Finding a suitable maximum zone-centre phonon frequency without LO shift among crystals that contain strontium

The aim is to find, among 9 crystals that contain strontium, a crystal whose maximum zone-centre phonon frequency without LO shift is 492 cm⁻¹ to within 20 cm⁻¹. Candidates were calculated one after another using MACE-MPA-0 in MACE. For each candidate, the mean nearest-neighbour distance has already been calculated. These values are collected below.

```
candidate,structure,mean nearest-neighbour distance (Å)
SrNiWAs2,I-4m2,2.648
BaSrFeBiSe6,F-43m,2.732
SrCaRu2O6,P4/mmm,2.133
Sr3Ru2Br2O5,I4/mmm,2.381
SrCa2IrO6,Fm-3m,2.176
Sr2TaRuO6,P4/mmm,2.137
SrPt2PbO6,P-6m2,2.194
BaSrTa2O6,Amm2,2.192
KSrTaNbO6,F-43m,2.188
```

Within crystals that contain strontium, the mean nearest-neighbour distance and the maximum zone-centre phonon frequency without LO shift have mostly moved in opposite directions in earlier results, those with a larger mean nearest-neighbour distance having a lower maximum zone-centre phonon frequency without LO shift. The next candidate is chosen accordingly. The search begins with KSrTaNbO6, which gives 743 cm⁻¹. The value lies above the target. Sr3Ru2Br2O5, whose mean nearest-neighbour distance is larger at 2.381 Å, is therefore calculated next and gives 496 cm⁻¹. This crystal meets the target within the tolerance and is the one sought.